The search covers 8 crystals that contain zinc and seeks a minimum direct gap of 2.874 eV, within 0.100 eV. Each step is one PBE calculation in Quantum ESPRESSO 7.5.

The mean nearest-neighbour distance of each candidate is known from earlier calculations and listed below.

```
candidate          mean nearest-neighbour distance (Å)
Ca2Zn2SeS3 (P3m1)                               2.5122
Mg5ZnO6 (Cmmm)                                  2.1237
Zn5TeSe2S2 (R3m)                                2.4250
ZnWO4 (P2/c)                                    1.8906
ZnGa2Se4 (I-4)                                  2.4606
Zn2SeS (P3m1)                                   2.3879
Zn2Cd2Te3Se (R3m)                               2.6548
Zn5Ge3O8 (Pm)                                   1.9288
```

Since earlier results for crystals that contain zinc mostly pair a larger mean nearest-neighbour distance with a smaller minimum direct gap, the search is guided by the mean nearest-neighbour distance. The search starts with Zn5Ge3O8, which gives 1.714 eV. The result is below the target. A smaller mean nearest-neighbour distance is needed, so ZnWO4 (1.8906 Å) comes next and gives 2.893 eV. With this result the target 2.874 eV is met, and this crystal is the answer.